Volume per atom of HfWMoN3 (Imm2) and the pressure required for a given value

Which pressure gives HfWMoN3 (Imm2) a volume per atom of 10.70 Å³, to a tolerance of 0.01 Å³? Runs with PBEsol in the unnamed code settle the question. Results can be obtained at 0, 2.5, 5 and 7.5 GPa and at no other setting.

A first run at 5 GPa gives 10.79 Å³. The last value was too high, and pressure lowers the volume per atom. Accordingly, 7.5 GPa is tried next and yields 10.70 Å³. That result lies within the tolerance, and the search is complete.